Searching crystals of four elements for a chosen refractive index

In this example we search 13 crystals of four elements for one with a refractive index of 2.28, within 0.04. Each candidate's refractive index is calculated in turn with PBEsol in VASP 6.6.1. Here is the band gap of each candidate, as found in earlier calculations.

\begin{tabular}{lr}
\hline
candidate & band gap (eV) \\
\hline
Cs2PtCl3F3 (Fmm2) & 2.0 \\
Y2SiGeO7 (Cm) & 4.5 \\
Zn2AlCuS4 (I-42m) & 1.7 \\
YAl2GaN4 (Pm) & 2.1 \\
ZnGaPS (R3m) & 1.8 \\
Ga2In2SeS3 (Pm) & 1.1 \\
Mg3HgSe2S2 (Cmm2) & 1.5 \\
ScAl2GaO6 (P-3m1) & 3.4 \\
HfSi2GeO8 (I-4m2) & 1.6 \\
Sc2AgAsSe2 (I-4m2) & 0.9 \\
HfSi2GeO8 (P-1) & 2.7 \\
BaLa2ZrO6 (P2\_1/c) & 2.3 \\
ZrHfSi2O8 (I-4) & 4.3 \\
\hline
\end{tabular}

Among crystals of four elements, a larger band gap has mostly gone with a lower refractive index in earlier results, and this helps us decide what to try next.

First, ScAl2GaO6: the calculation gives 1.99.

We are below the target, so we go to HfSi2GeO8 (P-1), whose band gap is smaller at 2.7 eV. This gives 2.05.

That falls short of the target, so we choose a candidate with a smaller band gap, namely YAl2GaN4 at 2.1 eV. The calculation gives 2.41.

Fitting a straight line to the last two results, we expect the target near a band gap of 2.3 eV. We try BaLa2ZrO6, the nearest remaining candidate at 2.3 eV, and get 2.15.

Let us take stock after four runs. The results and the rule we followed both point to band gap between 2.1 eV and 2.3 eV for the crystal we are looking for. Unfortunately, no untried candidate lies in that window, and so we stop. For the record, BaLa2ZrO6 came closest, with 2.15.